My question here is simple: what strain along [100] under uniaxial stress brings the band gap of Si3GeC2 (Cmc2_1) to 1.29 eV, give or take 0.01 eV? To find out, I ran r2SCAN calculations in VASP 6.6.1. Only the following settings could be computed: -0.5, 0, +0.5 and +1 %.

At 0 %, the result is 1.44 eV. The result is too high, and I do not yet know which way to turn. At +1 %, I get 1.29 eV. With 1.29 eV at +1 %, I have reached 1.29 eV within the tolerance, after two runs.